## Identifying a crystal with a prescribed ionisation energy among films that contain bismuth

The aim is to identify which of 13 films that contain bismuth has an ionisation energy of 7.93 eV, to within 0.10 eV. The ionisation energy is calculated with r2SCAN in VASP, one candidate at a time. Prior to these calculations, the crystal structures were relaxed with PBE.

Previous calculations have established the band gap of each candidate. The table below presents these values.

| candidate | crystal structure | film | band gap (eV) |
|---|---|---|---|
| Bi2TeO2(101) | I4/mmm | 11.5 Å | 0.84 |
| BiSb3Te3Se3(010) | Cm | 8.3 Å | 1.12 |
| BiVO4(110) | I4_1/amd | 10.5 Å | 2.82 |
| BiSb(010) | P2_1/m | 11.2 Å | 0.24 |
| Al4Bi2SbP(11-20) | P3m1 | 4.3 Å | 1.79 |
| BiSeI(010) | Pnma | 8.4 Å | 2.21 |
| NaBiS2(010) | Fdd2 | 8.8 Å | 1.47 |
| CuBiSeO(100) | P4/nmm | 7.9 Å | 0.69 |
| In2BiAs(110) | – | 10 Å, As at the surface | 0.26 |
| LiBiO3(11-20) | R-3c | 8.2 Å | 0.39 |
| Li2NbBiO6(11-20) | R-3 | 10.5 Å | 1.06 |
| BiSI(010) | Pnma | 8.3 Å | 2.44 |
| InBi(110) | zinc blende | 9.7 Å | 0.32 |

The choice of candidates draws on earlier results for films that contain bismuth, which indicate that a larger band gap mostly goes together with a higher ionisation energy.

The first candidate is In2BiAs(110), with an ionisation energy of 4.77 eV.

Since the result falls short of the target, the next candidate is chosen with a larger band gap. This is BiSI(010), with a band gap of 2.44 eV, and its calculation yields 6.23 eV.

The result is below the target, which points to a crystal with a larger band gap. For BiVO4(110), with a band gap of 2.82 eV, the value obtained is 7.99 eV.

With this result, the crystal sought has been found, the target of 7.93 eV having been met after three runs.